Finding the thickness of a film with (100) faces that gives Li2ScInO4 (I-4m2) a chosen minimum direct gap

This section finds the thickness of a film with (100) faces at which Li2ScInO4 (I-4m2) has a minimum direct gap of 2.975 eV, within 0.003 eV. The runs use PBE in VASP 6.6.1. These calculations start from structures relaxed with PBEsol. Runs are available only at 4.2, 6.4, 8.5 and 10.6 Å.

At 4.2 Å, the first run gives 2.730 eV. Too low a result at the end of the range leaves only one direction open. The first run gave such a result. The next run therefore uses 6.4 Å. It yields 2.944 eV. The value moved toward the target but did not reach it. So the next run is at 8.5 Å, further along. It gives 2.975 eV. With this, the target is reached. Three runs were needed in total.